The aim was to find which of 13 crystals that contain phosphorus had a minimum direct gap of 2.73 eV, within 0.08 eV. The minimum direct gap was calculated for one candidate at a time with PBEsol in SIESTA 5.4.2. The crystal structures had been relaxed with r2SCAN before these calculations. Each candidate's mean atomic mass was known beforehand, as listed here.

| candidate | mean atomic mass (u) |
|---|---|
| Ag3PO4 (Pnma) | 52 |
| Zn2Sn2SbAsP2 (P1) | 78 |
| AlGa3TlP5 (R3m) | 60 |
| Al4AsP3 (Cm) | 34 |
| Al7As6P (R3m) | 48 |
| TaNbP2O10 (Pm) | 35 |
| Al2PN (Pmc2_1) | 25 |
| Ga3B2P5 (R3m) | 39 |
| GaIn5P6 (P3m1) | 69 |
| Al5GaP6 (P3m1) | 33 |
| BP (wurtzite) | 21 |
| Mg2GeSnP4 (I-4) | 45 |
| AlInAsP (R3m) | 62 |

Earlier results for crystals that contain phosphorus showed that those with a higher mean atomic mass mostly had a smaller minimum direct gap. This guided the choice of candidates.

The search began with Al7As6P, whose minimum direct gap came out as 2.06 eV.

To raise the value, a lower mean atomic mass was needed. Al4AsP3, with a mean atomic mass of 34 u, came next and gave 1.60 eV.

For Al4AsP3, the value moved the wrong way despite the rule of thumb, which showed that the mean atomic mass was not the only factor. The search was continued. Since the value was too low, BP was calculated next, as its mean atomic mass of 21 u was lower. The result was 2.72 eV.

The search ended here, since this crystal was the one being looked for.